A target electron affinity among films with (110) faces

We searched 13 films with (110) faces for an electron affinity of 3.697 eV (tolerance 0.090 eV), calculating one candidate after another with r2SCAN in VASP 6.6.1. Before the calculations, the structures were relaxed using PBEsol.

The table gives the band gap of each candidate, taken from earlier calculations.

```
candidate       crystal structure                     film  band gap (eV)
CuI(110)              zinc blende                   18.9 Å           1.93
ZnO(110)              zinc blende                    9.7 Å           1.55
GeSnTe2(110)               P4/mmm                    6.1 Å           0.35
MgSiAs2(110)                I-42d                    8.4 Å           1.09
TiSnS4(110)                  Imma                   12.5 Å           0.75
ZrGeTe4(110)               Cmc2_1                    3.8 Å           1.31
LiZn2CuP2(110)                  –   8 Å, Cu at the surface           0.95
NaLiCl2(110)               P4/mmm                    8.1 Å           6.18
BaTe(110)               rock salt                   19.7 Å           1.54
LiGaS2(110)                Pna2_1                   10.1 Å           2.26
ZrO2(110)                       –   7 Å, Zr at the surface           3.78
GaAgSe2(110)                I-42d                    4.2 Å           2.60
InAs(110)                       –  13 Å, As at the surface           0.91
```

Among earlier results for films with (110) faces, those with a larger band gap mostly have a smaller electron affinity, which guides the choice here. We began with InAs(110), which gives 4.179 eV. Too high. A larger band gap should help, so ZnO(110) (1.55 eV) comes next, giving 4.654 eV. With ZnO(110) the result drifted away from the target, against expectation from the band gap. So the band gap is not all that counts, and we went on. Since the value is too high, the search turns to a larger band gap, choosing GaAgSe2(110) (2.60 eV). It gives 3.656 eV. This is the crystal sought, so the search ends here.